For Hf2InC (P6_3/mmc), find the strain along [1-100] under uniaxial stress at which the volume per atom comes to 17.954 Å³ within 0.010 Å³. Each run is a calculation with SevenNet-0 in SevenNet. Only the following settings are available: -1.2, 0, +1.2 and +2.4 %.

A first calculation at 0 % yields 17.886 Å³. The value so far is too low. Since stretching a crystal usually gives it more volume, the next setting is +1.2 %, which gives 17.959 Å³. At +1.2 % the result is 17.959 Å³, which meets the target of 17.954 Å³. That took two runs in all. Between the runs, an interpolation gives about +1.12 % for exactly 17.954 Å³.